Locating the share of Pd replaced by Pt at which Pd2SiGe (Pmn2_1) attains a given lattice parameter a

The aim of this series is to determine at which share of Pd replaced by Pt the lattice parameter a of Pd2SiGe (Pmn2_1) reaches 3.60 Å, within 0.01 Å. Calculations with PET-MAD-S 1.6 in UPET 0.3.1 are used to answer this. It should be noted that results can be obtained only at 0, 25, 50, 75 and 100 %.

The initial run was made at 25 % and produced 3.51 Å. To determine the direction of change, given that the value is too low, a second run was made at 50 %. It produced 3.55 Å.

A linear estimate from the last two results places the target at about 81 %. The run was made at 75 %, the closest setting available, and yielded 3.57 Å. The direction of the last step was correct, but its size was not sufficient. Proceeding further to 100 % gave 3.60 Å. The search is therefore complete, having required four runs in total.